# Thickness of a film with (11-20) faces as a means of setting the minimum direct gap of MgZnO2 (P3m1)

For MgZnO2 (P3m1), the question is which thickness of a film with (11-20) faces brings the minimum direct gap to 2.140 eV, within 0.009 eV. This is answered by calculations with PBEsol in Quantum ESPRESSO. Runs are limited to 4.9, 6.5, 8.2 and 9.8 Å, and no intermediate settings are available.

At 4.9 Å, the starting point, the result is 2.281 eV.

A value that is too high at the outermost setting leaves only one direction for the search. The next run therefore used 8.2 Å, and the value obtained was 2.145 eV.

With this, the target of 2.140 eV is met within the tolerance, and the search stops here.